Which of 14 crystals of three elements has a maximum zone-centre phonon frequency without LO shift of 211.6 cm⁻¹, within 20.0 cm⁻¹? The maximum zone-centre phonon frequency without LO shift is calculated with MACE-MPA-0 in MACE for one candidate at a time. Mean nearest-neighbour distance from earlier calculations, by candidate:

```
candidate             mean nearest-neighbour distance (Å)
TaWN2 (Pmm2)                                         2.19
HfTa2C3 (Immm)                                       2.25
Ga5In3N8 (Pm)                                        2.00
Co4Ni3Cu (P-4m2)                                     2.49
NiRhRu2 (P3m1)                                       2.60
LuYO3 (R3c)                                          2.20
TiTa2Al9 (Fmmm)                                      2.67
Ni2Pt3Ru5 (P2/m)                                     2.59
CdHgS2 (P-4m2)                                       2.58
HfGeO4 (P2/c)                                        1.93
TiMn4Al8 (I4/mmm)                                    2.55
Mg2CdAu (Heusler)                                    2.92
KAsO2 (R-3m)                                         2.35
Hf3Cr2Al3 (P6_3/mcm)                                 2.66
```

Among crystals of three elements, a larger mean nearest-neighbour distance mostly goes with a lower maximum zone-centre phonon frequency without LO shift, according to earlier results. The search uses this.

1. The search begins with Co4Ni3Cu, which gives 256.1 cm⁻¹.
2. Above target. TiMn4Al8, whose mean nearest-neighbour distance is larger at 2.55 Å, gives 345.9 cm⁻¹.
3. Against the rule of thumb, TiMn4Al8 lies further from the target. So mean nearest-neighbour distance does not decide alone. The search goes on. A candidate with a larger mean nearest-neighbour distance should bring the value down. The next one is TiTa2Al9, whose mean nearest-neighbour distance is 2.67 Å, and it gives 373.0 cm⁻¹.
4. The result for TiTa2Al9 moved away from the target, against the rule of thumb. Mean nearest-neighbour distance is not all that counts. The search continues. A candidate with a larger mean nearest-neighbour distance should bring the value down. The next one is Mg2CdAu, whose mean nearest-neighbour distance is 2.92 Å, and it gives 216.0 cm⁻¹.

This crystal is the one sought. Search complete.